**Strain along a shortest lattice vector under uniaxial stress and the maximum zone-centre phonon frequency without LO shift of SnS2 (single layer)**

This section asks one question. What strain along a shortest lattice vector under uniaxial stress gives SnS2 (single layer) a maximum zone-centre phonon frequency without LO shift of 340.72 cm⁻¹, within 0.40 cm⁻¹? Runs with PBE in the unnamed code settle it. The available settings are 0, +1, +2 and +4 %. No others can be used.

A first run at +4 % gives 334.48 cm⁻¹.

The search started from an extreme setting. That run gave a value that was too low. All remaining settings therefore lie on one side. The next choice was +2 %, which gave 338.34 cm⁻¹.

A linear estimate from the last two runs points to about +0.8 %. We run the closest setting, +1 %, and get 340.66 cm⁻¹.

This meets the target of 340.72 cm⁻¹ within the tolerance. The search ends after three runs.

Each run is listed in the table below, in sequence.

| strain (%) | max. phonon at Γ, no LO shift (cm⁻¹) |
|---|---|
| 4 | 334.48 |
| 2 | 338.34 |
| 1 | 340.66 |